Finding the share of Sc replaced by Ti at which ScN (rock salt) reaches a target volume per atom

The question here is at which share of Sc replaced by Ti the volume per atom of ScN (rock salt) reaches 11.53 Å³, within 0.09 Å³. Calculations with SevenNet-0 in SevenNet are used to answer it. Only the settings 0, 25, 50, 75 and 100 % were available for the runs.

At 50 %, the first run yields 10.46 Å³. Since the value is too low and one run alone cannot show the direction, a second run follows at 75 %, giving 10.01 Å³.

With the last step in the wrong direction, 0 % on the other side comes next, giving 11.48 Å³. Since this result is close enough to the target of 11.53 Å³, the search ends.